On the share of P replaced by As at which CaAgP (P-62m) attains a prescribed density

To find the share of P replaced by As that brings the density of CaAgP (P-62m) to 5.36 g/cm³ within 0.04 g/cm³, a series of PBEsol calculations was run in CP2K. Calculations are, however, available only at 0, 33.3, 66.7 and 100 %, so the answer must be drawn from these settings alone.

At 0 %, the calculation yields 5.10 g/cm³. At the extreme setting tried first, the value came out too low. This leaves only the settings on one side of it, and of these 66.7 % is the next to be tried, yielding 5.63 g/cm³. On a linear estimate, the target should be met at approximately 33 %. The closest setting on offer is 33.3 %, and there the result is 5.37 g/cm³. With the target met to within the tolerance, nothing further is required.